The question is at which pressure the volume per atom of Ba2HfTiO6 (P4mm) reaches 13.57 Å³, within 0.08 Å³. We answer it with MACE-MPA-0 calculations in MACE. Each run must use one of the settings 0, 5, 10 and 20 GPa. Other settings are not available.

We start at 0 GPa and obtain 14.17 Å³. Known from physics: pressure lowers the volume per atom. With the current value too high, the search moves to 10 GPa and obtains 13.32 Å³. Drawing a straight line through the last two results, we expect the target near 7.1 GPa. The closest setting we can use is 5 GPa. It gives 13.70 Å³. The search ends without a match. The settings 5 GPa and 10 GPa are neighbours, and the target of 13.57 Å³ lies between their results, but neither result is within the tolerance. The closer of the two is 5 GPa, with 13.70 Å³. A straight line between the two results reaches the target at about 6.7 GPa.